**Biaxial strain in the (001) plane required for a given volume per atom of BP (zinc blende)**

The aim is to find the biaxial strain in the (001) plane at which BP (zinc blende) has a volume per atom of 11.243 Å³, within 0.030 Å³. The volume per atom is calculated with MACE-MPA-0 in MACE. The available settings are restricted to -3, -1.5, 0, +1.5 and +3 %.

Run 1 is made at 0 %. Result: 11.609 Å³. -1.5 % is chosen next because the value so far is too high and stretching a crystal usually gives it more volume. It gives 11.440 Å³. Fitting a straight line to the last two results puts the target near -3.2 %. The run is made at -3 %, the nearest available setting, and gives 11.261 Å³. This meets the target of 11.243 Å³ within the tolerance, and the search is complete after three runs.